This search fixes the strain along [100] under uniaxial stress for which LuScTa2O8 (Cm) reaches a density of 6.79 g/cm³, give or take 0.01 g/cm³. Calculations: PW91, SIESTA. We can run the calculations only at -3, -2, -1 and 0 %.

We begin with 0 %, which yields 6.76 g/cm³.

We know that stretching a crystal usually lowers its density. With the value too low, the next setting is −2 %, and it returns 6.82 g/cm³.

From the last two runs a straight line gives roughly −1.0 %. We take −1 % as the nearest setting. Result: 6.79 g/cm³.

That lies close enough to 6.79 g/cm³, and the search ends after three runs.

Below, every run from this note appears in the order of execution.

```
strain (%)  density (g/cm³)
0                      6.76
−2                     6.82
−1                     6.79
```